# Finding a crystal with a given elastic constant C12 among crystals that contain strontium

Question: which of 9 crystals that contain strontium has an elastic constant C12 of 25.77 GPa, within 4.00 GPa? The elastic constant C12 is calculated for one candidate at a time with PET-OMat-S in UPET.

Known volume per atom per candidate, taken from previous calculations:

```
candidate,volume per atom (Å³)
Sr4Al3GaSi4H4 (P3m1),19.1
Sr2FeOsO6 (Fm-3m),12.5
SrRhGe3 (I4mm),20.6
Sr3PCl3 (Pm-3m),31.7
SrCoCO2 (P4/mmm),12.0
SrLaFe2O5 (P4/mmm),13.6
NaSrP (P4/nmm),33.3
SrTi2Si2 (P-3m1),24.0
KSrAl7Ge (P4mm),22.5
```

The choice of candidate relies on earlier results for crystals that contain strontium, in which a larger volume per atom mostly came with a lower elastic constant C12. Run 1: Sr2FeOsO6. Result 92.06 GPa. A larger volume per atom should lower the result. Candidate SrTi2Si2 (24.0 Å³) gives 60.05 GPa. Since the value is above the target, Sr3PCl3 follows, with its larger volume per atom of 31.7 Å³. It gives 10.50 GPa. No crystal found. The results and the search rule place the volume per atom of the wanted crystal between 24.0 Å³ and 31.7 Å³. None of the remaining untried candidates lies in that interval. Nearest value: 10.50 GPa, for Sr3PCl3.